Among 11 point defects in crystals that contain silicon, we look for one with a substitution energy of 1.134 eV, within 0.200 eV. The substitution energy is calculated with r2SCAN using VASP, for one candidate after another.

Earlier calculations already give the change in volume per atom of each candidate, as listed in the table below.

| candidate | crystal structure | defect | change in volume (%) |
|---|---|---|---|
| WSi2 | I4/mmm | Bi-doped, cell of 48 atoms | 2.1 |
| Zr4Co7Si6 | Im-3m | W-doped, cell of 34 atoms | -1.2 |
| Si5Sn | P3m1 | As-doped, cell of 24 atoms | -2.6 |
| SiSn2 | Imma | Al-doped, cell of 30 atoms | -1.4 |
| Si3Sn2C | P3m1 | Bi-doped, cell of 24 atoms | 1.2 |
| SrSiO3 | cubic perovskite | Ge-doped, cell of 40 atoms | 1.5 |
| Si9Ge | R3m | P-doped, cell of 30 atoms | -0.7 |
| CoSi2 | fluorite | In-doped, cell of 48 atoms | 3.2 |
| SiGe | P6_3mc | Sb-doped, cell of 32 atoms | 2.0 |
| Si3Sn | P-4m2 | As-doped, cell of 32 atoms | -1.7 |
| Ta3SiGe5 | C2 | Hf-doped, cell of 27 atoms | 0.9 |

Among point defects in crystals that contain silicon, earlier results show a general pattern: where the change in volume per atom is larger, the substitution energy is mostly higher as well. This helps guide the search. Our first choice is Al-doped SiSn2, and its substitution energy turns out to be 0.114 eV. That is too low, so the next candidate should have a larger change in volume per atom: P-doped Si9Ge, at -0.7 %. It gives 0.477 eV. A linear estimate from the two most recent results suggests a change in volume per atom of roughly 0.6 %. The closest candidate left is Hf-doped Ta3SiGe5, at 0.9 %, which yields -0.692 eV. With Hf-doped Ta3SiGe5, the value moved away from the target rather than towards it. The change in volume per atom alone does not decide the outcome, so the search goes on. As the value falls short of the target, a crystal with a larger change in volume per atom is chosen next. This is In-doped CoSi2, at 3.2 %, and the result is 3.917 eV. Joining the last two results with a straight line points to a change in volume per atom near 1.8 %. The closest remaining candidate is Sb-doped SiGe, at 2.0 %, which yields 1.032 eV. This matches the target within the tolerance, so this crystal is the one we were looking for.